## Strain along [0001] under uniaxial stress as a control on the volume per atom of SrAl2Si2 (P-3m1)

This section traces a search for the strain along [0001] under uniaxial stress at which the volume per atom of SrAl2Si2 (P-3m1) equals 22.043 Å³, within 0.020 Å³, based on PBEsol calculations performed in SIESTA 5.4.2. No settings other than -1, 0, +1 and +2 % were considered in the runs.

The first run, at +1 %, gives 22.343 Å³.

The current value is too high, and the physics offers a clear guide here: stretching a crystal usually gives it more volume. Following this, the search turns to -1 %, where the value is 22.052 Å³.

This meets the target of 22.043 Å³ within the tolerance, which concludes the search after two runs.